How the density of MoSeS (P-3m1) depends on biaxial strain in the (0001) plane: status of the search

I am looking for the biaxial strain in the (0001) plane at which the density of MoSeS (P-3m1) comes to 5.86 g/cm³ (within 0.02 g/cm³), using PBE+D3(BJ) in GPAW. I have set up calculations at 0, +1.2, +2.4 and +3.6 % only. Settings between these values are not possible.

I started at +2.4 %, which gives 5.98 g/cm³.

The value so far was too high. Since stretching a crystal usually lowers its density, I moved to +3.6 %, on the side this points to, and obtained 5.86 g/cm³.

This meets the target within the tolerance, so I concluded the search after two runs.